# The density of BP (zinc blende) as a function of biaxial strain in the (111) plane

The question is this. At which biaxial strain in the (111) plane does the density of BP (zinc blende) reach 3.08 g/cm³, within 0.01 g/cm³? We answer it with calculations using PBEsol in Quantum ESPRESSO 7.5. Only a fixed set of settings can be run: -3.6, -2.4, -1.2 and 0 %.

We start at 0 %. The result is 3.01 g/cm³.

Here the result is too low. Since stretching a crystal usually lowers its density, we can tell where to look rather than guess. The next run uses -1.2 %, and it yields 3.08 g/cm³.

This meets the target of 3.08 g/cm³ within the tolerance. The search took two runs.